The aim is the biaxial strain in the (001) plane that brings the volume per atom of SnO2 (rutile) to 12.327 Å³ within 0.010 Å³. The calculations use PET-MAD-S 1.6 in UPET. Calculations are available only at 0, +0.5, +1 and +1.5 %.

The first run, at 0 %, gives 12.083 Å³. The value so far is too low. Since stretching a crystal usually gives it more volume, the next run used +0.5 %, which gave 12.162 Å³. From the last two runs, a linear estimate puts the target at about +1.54 %. The closest available setting is +1.5 %, which gives 12.326 Å³. With this, the search for 12.327 Å³ is complete after three runs.